Tuning the volume per atom of Al2Ru (I4/mmm) through the strain along [100] under uniaxial stress

The question was at which strain along [100] under uniaxial stress the volume per atom of Al2Ru (I4/mmm) reached 13.91 Å³, within 0.01 Å³. We answered it with PBE calculations in VASP. The available settings were -1.5, -1, -0.5 and 0 %. No others could be used.

The first run was at -0.5 %. It gave 13.97 Å³. The current value was too high. The next step followed from the fact that stretching a crystal usually gives it more volume. We chose -1 %. It gave 13.94 Å³.

A linear estimate put the target at about -1.50 %. The next run used -1.5 %, the nearest setting. Result: 13.91 Å³. This was within the tolerance. The search stopped.